The question for BaSrHf2O6 (P4/mmm) is at which strain along [010] under uniaxial stress its transverse strain reaches 0.53 %, within 0.05 %. We are answering it with PBE calculations in the unnamed code. Only -2, -1, +1 and +2 % are open to us as settings for the runs.

We started at +2 % and got −0.49 %. So far the result is too low. Since a crystal that is stretched in one direction usually shrinks across it, we moved to −1 % next, and that gave 0.26 %. A straight line through the last two runs reaches the target at about −2.1 %. The nearest setting we can use is −2 %, which gives 0.53 %. This is close enough to the target of 0.53 %, and we stop after three runs.